I want to find which of 9 crystals that contain tantalum has a mean nearest-neighbour distance of 2.065 Å, within 0.020 Å. I calculate the mean nearest-neighbour distance for one candidate at a time with PBE in Quantum ESPRESSO.

Known beforehand for all candidates: the mean atomic mass, as follows.

```
candidate,structure,mean atomic mass (u)
Ti2Ta2CN,Pm,80.6
TaFePb2O6,Fm-3m,74.7
TiTaRu2,Heusler,107.7
Ta2Cd2O7,Fd-3m,63.5
Ta5W3,P2/m,182.0
HfTa5C6,P-3m1,96.3
TaAsP,C2/m,95.6
LaTaPb2O6,R-3,83.0
TaNbP2,P-6m2,84.0
```

I go by a trend among crystals that contain tantalum: a higher mean atomic mass usually comes with a larger mean nearest-neighbour distance.

Candidate 1 is Ta5W3. Result: 2.772 Å. The result is above the target, so I picked TaAsP, with a lower mean atomic mass of 95.6 u. Result: 2.556 Å. Above target. Next candidate: Ta2Cd2O7, mean atomic mass 63.5 u, which is lower. It gives 2.063 Å. That matches 2.065 Å within tolerance, so I have my crystal.